Effective hole mass among crystals of space group P4mm

Which of 10 crystals of space group P4mm has an effective hole mass of 0.64 mₑ, within 0.04 mₑ? The effective hole mass is calculated with PBEsol in GPAW, one candidate at a time.

Values of the minimum direct gap for all candidates were available from earlier calculations and are collected below.

```
candidate	minimum direct gap (eV)
CsY2AsC	0.314
Cs2Mg2SbP	0.995
Cs2Sn2Br3Cl3	0.696
Sr2H2BrCl	3.680
Ba2SrTi3O9	2.207
Y2ScInN4	0.350
CaSn2PbO6	2.165
Cs2Pb2Br3Cl3	1.836
SrTi2GeO6	2.369
Cs2Ge2Br3Cl3	0.458
```

For crystals of space group P4mm, earlier results indicate that the effective hole mass is mostly larger where the minimum direct gap is larger. The choice of candidates follows this.

For the first candidate, Y2ScInN4, the effective hole mass comes out as 0.37 mₑ. Below the target, the search moves to a larger minimum direct gap and takes Cs2Mg2SbP (0.995 eV). This gives 0.59 mₑ. The result falls short of the target. The next candidate therefore has a larger minimum direct gap: Cs2Pb2Br3Cl3 (1.836 eV), which gives 0.32 mₑ. Contrary to the rule of thumb, Cs2Pb2Br3Cl3 lies further from the target. The minimum direct gap alone does not decide the result, and the search goes on. Being below the target, this calls for a larger minimum direct gap. SrTi2GeO6, at 2.369 eV, gives 0.63 mₑ. The crystal matches the target value 0.64 mₑ within the tolerance, which ends the search.